Sought: the biaxial strain in the (100) plane that gives Mg2Al3GaO8 (C2/m) a band gap of 3.844 eV ± 0.010 eV. Method: PBE. Program: Quantum ESPRESSO 7.5. Calculations are available only at -2.4, -1.6, -0.8 and 0 %.

The search begins at −2.4 % with a result of 3.996 eV. The value from the first run, taken at the outermost setting, was too high. This left one side of the range open, and −1.6 % was tried next, with the result 3.941 eV. A straight line through the last two runs reaches the target at about −0.19 %. The nearest available setting is 0 %, which gives 3.822 eV. Runs at −1.6 % and 0 % enclose the target. The intermediate setting −0.8 % gives 3.883 eV. The search ends without a match. Settings −0.8 % and 0 % are neighbours and their results enclose 3.844 eV, yet both fall outside the tolerance. Closest: 0 %, 3.822 eV. Interpolated setting for the target: about −0.29 %.